The question is at which biaxial strain in the (0001) plane the minimum direct gap of Si5SnC6 (P3m1) reaches 2.404 eV, to within 0.006 eV. We answer it by calculation with PBE+D3 in CP2K 2026.2. The structures used here were not relaxed with the same method. They had been relaxed earlier with PBE. It is worth stating the constraint explicitly: the only settings available for runs are 0, +0.75, +1.5 and +2.25 %.

We begin at +0.75 % and obtain 2.458 eV. We are too high, but one run does not show which direction lowers the value. A second run at 0 % gives 2.407 eV. With this the target of 2.404 eV is reached within the tolerance, and the search ends after two runs.